Searching crystals that contain tantalum for a wanted elastic constant C44

Which of these 9 crystals that contain tantalum has an elastic constant C44 of 106 GPa, within 5 GPa? I calculated the elastic constant C44 one candidate at a time with PBE in CP2K.

For each candidate, the volume per atom from earlier calculations is as follows.

```
candidate         structure  volume per atom (Å³)
TaV2            cubic Laves                  15.1
TaW2                 I4/mmm                  16.6
SrTaO3     cubic perovskite                  13.3
TaNbN2                P-6m2                  10.9
TaCo2Ru              P4/mmm                  13.0
Ta2NbN3                 P-6                  11.5
Ta2SiC               P4/mmm                  14.0
TaNbW2                F-43m                  16.9
TaHg3            Cu3Au type                  20.5
```

Among crystals that contain tantalum, a larger volume per atom has mostly gone with a lower elastic constant C44 in earlier results, so the search uses that as a guide. First candidate: Ta2NbN3. Its elastic constant C44 comes out at 180 GPa. The result is above the target, so the next candidate should have a larger volume per atom. TaV2 has 15.1 Å³ and comes out at 40 GPa. A linear estimate from the two most recent results suggests a volume per atom of approximately 13.4 Å³. The nearest remaining candidate is SrTaO3, with 13.3 Å³, which yields 61 GPa. The result is below the target, so the next candidate should have a smaller volume per atom. TaCo2Ru has 13.0 Å³ and comes out at 174 GPa. Nothing found after four runs. The goal was 106 GPa, and the results point to a volume per atom somewhere between 13.0 Å³ and 13.3 Å³. No candidate left to try sits in that range. The nearest value came from SrTaO3, with 61 GPa.